Finding the biaxial strain in the (001) plane that gives AuBr (P4_2/ncm) a target band gap

We want the band gap of AuBr (P4_2/ncm) to come to 1.74 eV, give or take 0.01 eV, and we look for the biaxial strain in the (001) plane that does this. Each run is an r2SCAN+D3(BJ) calculation in VASP. The structures used here had already been relaxed with another method, PBE+D3(BJ). The available settings are -1.6, -0.8, 0, +0.8 and +1.6 %, and no others can be used for a run.

Our first calculation is at 0 %. It gives 1.83 eV. We are above the target and need a second point to find the direction. At -0.8 % the result is 1.79 eV.

A straight line through the last two runs reaches the target at about -1.80 %. The nearest setting available is -1.6 %, and it gives 1.74 eV. This matches the target of 1.74 eV within the tolerance, so the search stops after three runs.